Adjustment of pressure to a target mean nearest-neighbour distance in InAlN2 (P-6m2)

For InAlN2 (P-6m2), the pressure is sought at which the mean nearest-neighbour distance equals 2.025 Å within a tolerance of 0.002 Å. The calculations use PBE in Quantum ESPRESSO. At settings other than 0, 4, 8 and 16 GPa, no runs could be done.

A first run is made at 0 GPa. It gives 2.068 Å.

The current result is too high, and pressure usually brings the atoms closer together. This fixes the side on which the next setting is chosen. At 8 GPa the calculation gives 2.045 Å.

A straight line through the last two runs reaches the target at about 15.0 GPa. The nearest available setting is 16 GPa, which gives 2.024 Å.

With this value the tolerance is met, and the search is complete.